### Screening sulfur vacancies for a chosen defect formation energy

Task: find which of 11 sulfur vacancies had a defect formation energy of 1.81 eV, within 0.10 eV. The defect formation energy was calculated with PBE+D3(BJ) in VASP 6.6.1, one candidate at a time. The table below records the maximum shift of a host atom of the candidates, taken from earlier calculations.

| candidate | crystal structure | defect | max. shift of a host atom (Å) |
|---|---|---|---|
| W2Mo2Se5S3 | Pm | S vacancy (site 1 of 3), cell of 23 atoms | 0.1 |
| Hf2Te2SeS | P3m1 | S vacancy, cell of 23 atoms | 0.1 |
| WMoTe2S2 | P-6m2 | S vacancy, cell of 23 atoms | 0.0 |
| Nb3WSeS7 | P3m1 | S vacancy (site 6 of 7), cell of 35 atoms | 0.1 |
| Sn2TeSe2S | P3m1 | S vacancy, cell of 23 atoms | 1.5 |
| Sn4SeS7 | Pm | S vacancy (site 6 of 7), cell of 23 atoms | 0.7 |
| W2SeS3 | P3m1 | S vacancy (site 3 of 3), cell of 23 atoms | 0.0 |
| ZrHfS4 | P-3m1 | S vacancy (next to 3 Hf), +1.5% biaxial strain in the (0001) plane, cell of 23 atoms | 0.1 |
| TiS2 | CdI2 type | S vacancy, +3% biaxial strain in the (0001) plane, cell of 26 atoms | 0.3 |
| NbMoS4 | P-6m2 | S vacancy (next to 3 Nb), cell of 23 atoms | 0.3 |
| WMoSeS3 | P3m1 | S vacancy (site 3 of 6), cell of 35 atoms | 0.0 |

Previous results for sulfur vacancies had shown that the defect formation energy was mostly lower where the maximum shift of a host atom was larger. This was used to pick candidates.

1. The search began with the S vacancy in TiS2. Result: 2.13 eV.
2. To bring the value down toward the target, a larger maximum shift of a host atom was tried: the S vacancy in Sn4SeS7, at 0.7 Å, which gave 1.78 eV.

The value fell within the tolerance, so the search ended with this crystal.